Matching a required density within a set of crystals of three elements

The search is for a crystal among 12 crystals of three elements whose density is 1.81 g/cm³ within 0.20 g/cm³. Calculations with PBE+D2 in ABINIT are done for one candidate at a time. The mean atomic mass is already known for every candidate and is listed below.

```
candidate  structure  mean atomic mass (u)
B2PN           P-6m2                  16.7
GaAlN2          P3m1                  31.2
MoTeSe        P6_3mc                 100.8
GaAlAs2         P3m1                  61.6
ZnSnS2         P-6m2                  62.1
TiSiC2          P3m1                  25.0
Sc4GeTe7       P-3m1                  95.5
Li3NbS4        P-43m                  30.2
Na2HCl          R-3m                  20.6
ZnSnTe2        P-6m2                 109.8
ZnCdTe2        P-4m2                 108.2
GaAlP2          P3m1                  39.7
```

The choice was guided by a trend seen in earlier results for crystals of three elements: a higher mean atomic mass mostly comes with a higher density.

The first candidate is GaAlAs2, for which a density of 4.57 g/cm³ is obtained.

As the result is above the target, Na2HCl was chosen next for its lower mean atomic mass (20.6 u). This gives 1.94 g/cm³.

With the target of 1.81 g/cm³ matched within tolerance, the search ends at this crystal after two runs.